### Which of the crystals that contain mercury meets a formation energy target

Target formation energy -1.63 eV/atom, tolerance 0.08 eV/atom, among 12 crystals that contain mercury. Calculations one candidate at a time, PBE+U in VASP.

Volume per atom of each candidate, from earlier calculations:

```
candidate,volume per atom (Å³)
Eu2Zn3Hg6 (R-3c),24.30
Li4Eu7Hg4Ge10 (Cmmm),23.68
MnHg3OF6 (P6_3mc),14.66
Gd2HgSi3 (P6/mmm),21.11
K2MnHgF6 (I4/mmm),17.33
Cr2Hg2OF6 (I4_1/amd),14.59
FeHg2F6 (P-3m1),16.63
Eu10Hg3Ru (P6_3/mmc),35.26
MnHg2As2O9 (I4cm),16.33
FeHgGe2O6 (C222),17.39
NaNiHgF6 (P-31c),13.95
Eu2Al3Hg6 (R-3c),24.07
```

Earlier results for crystals that contain mercury show that a larger volume per atom mostly goes with a higher formation energy. This guides the choice of the next candidate.

1. Run 1: FeHg2F6. Result -1.96 eV/atom.
2. A larger volume per atom should raise the result. Candidate FeHgGe2O6 (17.39 Å³) gives -1.61 eV/atom.

FeHgGe2O6 meets the target with -1.61 eV/atom, after two runs.